This problem asks for the biaxial strain in the (110) plane that brings the density of states near the Fermi level of Ca2Ni2O5 (P4/mmm) to 0.714 states/eV per atom, within 0.004 states/eV per atom. Each run is an LDA calculation in SIESTA. The geometries used here come from a relaxation carried out beforehand with r2SCAN. A run may be performed at each of the settings 0, +1.2, +2.4 and +3.6 %, but at no other setting.

The first run, at +1.2 %, gives 0.744 states/eV per atom. As the value exceeds the target and one point gives no direction, a second calculation is carried out at +3.6 %. It yields 0.696 states/eV per atom. A straight line through the last two runs reaches the target at about +2.7 %. The nearest available setting is +2.4 %, which gives 0.716 states/eV per atom. The target is thus met within the tolerance, and the search concludes after three runs.